Task: tune the biaxial strain in the (010) plane until TaWN2 (Pmm2) has a minimum optical phonon frequency of 98 cm⁻¹, within 2 cm⁻¹. All runs are PBE in VASP. The available settings are limited to 0, +1, +2 and +3 %, and the answer must be sought among these.

Run 1 at +1 % gives 123 cm⁻¹. Above target. A second run at +2 % should show the direction. It gives 111 cm⁻¹. The linear estimate says about +3.1 %. We ran the nearest available setting, +3 %, and got 98 cm⁻¹. That matches 98 cm⁻¹ within the tolerance. Search finished.